At which share of Zn replaced by Mg does the longitudinal speed of sound of Zn2SnO4 (spinel) come to 6.618 km/s, within 0.050 km/s? r2SCAN+D3(BJ)-ATM calculations in the unnamed code were used to find out. The calculations could be set up at 0, 25, 50, 75 and 100 % and at no other settings.

At 25 %, the initial run yielded 6.403 km/s. Too low. A further run at 0 % was made to establish the direction and returned 6.193 km/s.

The last two runs, joined by a straight line, indicated about 51 %. At 50 %, the closest available, the result was 6.647 km/s. At 50 %, the value of 6.647 km/s was within tolerance, and the search ended after three runs.